## Locating a target mean nearest-neighbour distance within crystals of three elements

From a set of 9 crystals of three elements, a crystal with a mean nearest-neighbour distance of 2.6189 Å, within 0.0300 Å, is to be found by successive r2SCAN+rVV10 calculations with the unnamed code. Known values of the mean atomic mass are given for all candidates in the following table.

```
candidate        mean atomic mass (u)
Cd3Hg2Te5 (R3m)                 137.6
NaBiO3 (R-3)                     56.0
W2MoO9 (Cmmm)                    50.6
Ti2NiW (P4/mmm)                  84.6
SnSiO3 (P2/c)                    39.0
Ca2SnO4 (Pbam)                   37.6
Ti3AlC (Pm-3m)                   36.5
ZnPbTe2 (P3m1)                  131.9
In5Sb3P2 (R3m)                  100.1
```

For crystals of three elements, it is known from earlier results that the mean nearest-neighbour distance is mostly larger where the mean atomic mass is higher. This relation is applied when candidates are chosen.

For In5Sb3P2, chosen as the starting candidate, the mean nearest-neighbour distance is found to be 2.6585 Å. The result lies above the target, and the next candidate is therefore Ti2NiW, whose mean atomic mass is lower at 84.6 u. A value of 2.6561 Å is obtained. The value exceeds the target, so a candidate with a lower mean atomic mass is chosen. For NaBiO3 (56.0 u), 2.1376 Å is obtained. The wanted crystal could not be located among the candidates examined. It is inferred from the results and the governing rule that its mean atomic mass lies between 56.0 u and 84.6 u, a range in which no untried candidate is found. Across the three runs performed, the closest value, 2.6561 Å, was computed for Ti2NiW.